For WMoSe3S (P3m1), I searched for the biaxial strain in the (0001) plane that brings the volume per atom to 18.397 Å³ ± 0.090 Å³. All runs used PET-OMat-S+D3(BJ) in UPET 0.3.1. I can only run calculations at the following settings: -3, -1.5, 0, +1.5 and +3 %.

At 0 %, the first result was 19.283 Å³.

The last value was too high. Because stretching a crystal usually gives it more volume, I chose −3 % for the next run, and it gave 18.436 Å³. The result lies within the tolerance of the target, so no further runs are needed.